Among 11 crystals that contain gallium, the task is to find a crystal whose shear modulus is 68.34 GPa to within 3.00 GPa. The shear modulus is calculated with PET-OMat-S, in UPET, candidate by candidate. Below is the mean nearest-neighbour distance of each candidate, taken from earlier calculations.

| candidate | structure | mean nearest-neighbour distance (Å) |
|---|---|---|
| Sc3Al3Ga3In2BN12 | P3 | 1.91 |
| Sr2TaGaO6 | Fm-3m | 2.16 |
| Y6ScGaN8 | C2/m | 2.36 |
| AlGa2P3 | P3m1 | 2.38 |
| GaAg6Sn | P-6m2 | 2.95 |
| LiGaTeS | Aem2 | 2.45 |
| MgMn6Ga3As3 | P-6m2 | 2.55 |
| GaTlBi2 | P3m1 | 2.87 |
| ScAlGa2In2N6 | Cm | 2.00 |
| Ga4Sb3As | P-43m | 2.60 |
| AgGaS2 | P-4m2 | 2.39 |

Earlier results suggest that, within crystals that contain gallium, the shear modulus is mostly lower where the mean nearest-neighbour distance is larger. This informs the next choice.

1. A first calculation, for AgGaS2, gives 22.66 GPa.
2. Below target. Next is Sc3Al3Ga3In2BN12, whose mean nearest-neighbour distance is smaller, at 1.91 Å. It returns 75.44 GPa.
3. A straight line through the last two results puts the target at a mean nearest-neighbour distance of about 1.97 Å. Of those left, ScAlGa2In2N6 comes nearest (2.00 Å) and gives 67.64 GPa.

Close enough to 68.34 GPa, so this crystal is the one looked for.